**Finding the share of Pb replaced by Ge that gives PbSe (rock salt) the wanted transverse speed of sound**

This entry tracks the search for the share of Pb replaced by Ge that brings the transverse speed of sound of PbSe (rock salt) to 2.22 km/s, within 0.05 km/s, using PBEsol calculations in VASP 6.6.1. Keep in mind that results exist only at 0, 25, 50, 75 and 100 %.

The first run, at 25 %, gives 2.04 km/s. Too low so far. To see which way the value moves, we add a run at 0 %, which gives 1.89 km/s. A linear estimate from the last two runs points to about 55 %. We use 50 %, the closest setting available, and get 2.23 km/s. That is within the tolerance, so the search stops here.